## Finding the strain along [010] under uniaxial stress that gives CrPdO2 (C2/m) a target transverse strain

The aim of this search is to find the strain along [010] under uniaxial stress at which the transverse strain of CrPdO2 (C2/m) reaches 0.559 %, within 0.080 %. The question is answered with MACE-MPA-0 calculations in MACE. For this question, the available settings are -3, -1.5, +1.5 and +3 %. Runs at any setting in between cannot be made.

The search begins at -1.5 %, where the result is 0.403 %.
A crystal that is stretched in one direction usually shrinks across it, as is known from physics. With the current value too low, this fixes the side on which the next setting lies, and -3 % was therefore run. Its result was 0.805 %.
The search ends without a setting that meets the target of 0.559 %. It lies between the results of -3 % and -1.5 %, two neighbouring settings, and neither is close enough. The nearer one is -1.5 %, which gives 0.403 %. Joining the two results by a straight line, one would expect to reach the target at about -2.1 %.